Among 8 crystals that contain strontium, one with a formation energy of -1.68 eV/atom is wanted, to within 0.09 eV/atom. The formation energy is obtained for each candidate in turn with PBE, using CP2K.

Values of the volume per atom for all candidates, obtained in earlier calculations, are collected in the table below.

| candidate | structure | volume per atom (Å³) |
|---|---|---|
| SrCaCd2 | Heusler | 32.0 |
| SrCl2 | fluorite | 29.6 |
| Sr2RuPbO6 | I4/m | 14.8 |
| SrPd2AsP | P4mm | 19.8 |
| SrTaSbO6 | F-43m | 14.1 |
| Ba2SrHf3O9 | Cmmm | 14.5 |
| Sr2PtSO6 | C2/m | 14.7 |
| SrHf2PbO6 | Pmm2 | 14.3 |

Earlier results for crystals that contain strontium show that those with a larger volume per atom mostly have a higher formation energy. This trend, which holds for crystals that contain strontium, guides the choice of candidates. The first candidate is SrHf2PbO6, with a formation energy of -3.02 eV/atom. Since the result falls short of the target, SrPd2AsP is chosen next for its larger volume per atom of 19.8 Å³. Its value is -0.73 eV/atom. The value is too high. A crystal with a smaller volume per atom is taken next, Sr2PtSO6 (14.7 Å³), and gives -1.61 eV/atom. The search therefore ends here, after three runs, with this crystal as the answer.